Locating a wanted effective electron mass among crystals of space group Pm

Among 10 crystals of space group Pm, the search is for a crystal with an effective electron mass of 0.7 mₑ, within 0.1 mₑ, and the candidates are taken one by one and calculated with PBE using VASP 6.6.1.

For each of the candidates, the band gap is known from previous calculations, as summarised in the table that follows.

```
candidate	band gap (eV)
BeCd2HgS4	1.0
Sr2CaMgC4O12	4.5
Zn4Te2SeS	0.4
MgGeO2	1.3
BaSr7Zn4S12	2.4
Mg3Cd5Te8	1.1
Al6SbAs2P3	0.7
LiAgCO3	1.5
MgZn6CdO8	0.7
Zn2Pb4Te5Se	0.6
```

Previous results for crystals of space group Pm suggest a common trend: where the band gap is larger, the effective electron mass is mostly larger as well, and the search draws on this.

The search opens with Zn2Pb4Te5Se, for which the effective electron mass comes to 0.4 mₑ.

Since this is too low, a crystal with a larger band gap is taken next: MgGeO2, with a band gap of 1.3 eV, which gives 0.7 mₑ.

The search therefore ends with this crystal, which matches the target of 0.7 mₑ after two runs.